Calculations with PET-OMat-S in UPET 0.3.1 search 11 crystals that contain phosphorus for a bulk modulus of 150 GPa, within 6 GPa. One candidate is calculated at a time.

For each candidate, the formation energy was calculated earlier. These values appear below.

| candidate | structure | formation energy (eV/atom) |
|---|---|---|
| Zn2SiGeP4 | I-4 | -0.2781 |
| Al7InP8 | P-3m1 | -0.2779 |
| NbCrW2AsP | P4mm | -0.1336 |
| Ga2In3P5 | R3m | -0.2754 |
| MgAs3P | Pc | -0.2238 |
| In2B2SbAs2P | Pmm2 | 0.2371 |
| MnPtP | half-Heusler | -0.2813 |
| Ta2CrMoP4 | P3m1 | -0.7234 |
| Zr4Co4Sb3P | P-43m | -0.7717 |
| In4SbAs2P | Cm | -0.1804 |
| AgBiP2Se6 | P2_1 | -0.1626 |

Earlier results for crystals that contain phosphorus show that those with a higher formation energy mostly have a lower bulk modulus. This trend guided the choice of candidates.

The first calculation, for MgAs3P, gives 45 GPa. This falls short of the target. Ta2CrMoP4 is chosen next, since its formation energy of -0.7234 eV/atom is lower. The result is 194 GPa. The result is above the target. So the next candidate has a higher formation energy: MnPtP, at -0.2813 eV/atom. It gives 122 GPa. Of the values computed in three runs, the one for MnPtP (122 GPa) came closest. By those results and the search rule, the wanted crystal should have a formation energy between -0.7234 eV/atom and -0.2813 eV/atom. No untried candidate falls there, so the search ends without a result.